### Which of the crystals that contain oxygen has the density we need

I went looking among 9 crystals that contain oxygen for one with a density of 4.6 g/cm³ (tolerance 0.1 g/cm³), running VASP 6.6.1 with PBE+TS on one candidate after another. The mean atomic mass is already known for every candidate, and I list it below.

```
candidate  structure  mean atomic mass (u)
CoO          WC type                 37.47
Sr3SnO         Pm-3m                 79.51
CdO        rock salt                 64.20
FeO        rock salt                 35.92
BaTiO3          P4mm                 46.64
BiClO         P4/nmm                 86.81
TiO2        P4_2/mnm                 26.62
NaCrO2          R-3m                 26.75
BPO4             I-4                 17.63
```

Among crystals that contain oxygen, a higher mean atomic mass has mostly gone with a higher density in earlier results. I let that steer which candidate to try. The first crystal I calculated was BaTiO3, which gave 6.2 g/cm³. That was too high. I tried TiO2 next, with a mean atomic mass of 26.62 u, which is lower, and found 4.2 g/cm³. Following a straight line through the last two results, the target lies at a mean atomic mass of about 30.62 u. The nearest crystal left is NaCrO2 (26.75 u), and its result was 4.6 g/cm³. So this is the crystal I was looking for, and I stopped after three runs.